Suppose we want the mean nearest-neighbour distance of ZrTaNb2N4 (P3m1) to be 2.1877 Å, within 0.0020 Å. At which biaxial strain in the (0001) plane does this happen? We find out through calculations with r2SCAN, run in VASP 6.6.1. Only -2.4, -1.2, 0, +1.2 and +2.4 % are available as settings for the runs, and any answer must be chosen from among them.

A first run at 0 % gives us 2.2099 Å.
With a value that is too high, we can use what physics tells us to pick the next setting. In this case stretching a crystal usually moves its atoms apart, which points toward −1.2 %, and that setting gives 2.1986 Å.
From a linear estimate based on the latest two runs, the target should be reached at about −2.4 %. We choose −2.4 % as the nearest setting and obtain 2.1879 Å.
That result is close enough to the target, 2.1877 Å, and the search ends after three runs.

The table below lists every run described above, in the order in which we carried them out.

| strain (%) | mean nearest-neighbour distance (Å) |
|---|---|
| 0 | 2.2099 |
| −1.2 | 2.1986 |
| −2.4 | 2.1879 |